Goal: among 11 crystals with the rock-salt structure, find one with a maximum zone-centre phonon frequency without LO shift of 127.31 cm⁻¹ (tolerance 20.00 cm⁻¹). Each candidate is calculated separately in VASP 6.6.1 at the TPSS level.

From previous calculations, the volume per atom of each candidate is listed below.

| candidate | volume per atom (Å³) |
|---|---|
| VN | 8.686 |
| TiN | 9.573 |
| LaSb | 34.848 |
| CdS | 20.592 |
| HfN | 11.594 |
| InN | 12.867 |
| CdO | 13.335 |
| PbSe | 29.771 |
| ZrN | 12.103 |
| CeN | 15.946 |
| ScN | 11.486 |

Guide for the choice: in earlier results for crystals with the rock-salt structure, a larger volume per atom mostly comes with a lower maximum zone-centre phonon frequency without LO shift.

1. For ScN, taken first, the maximum zone-centre phonon frequency without LO shift is 316.73 cm⁻¹.
2. To bring the value down, CdS is chosen (volume per atom 20.592 Å³, larger). Result: 138.90 cm⁻¹.

This crystal fits the target, and the search ends after two runs.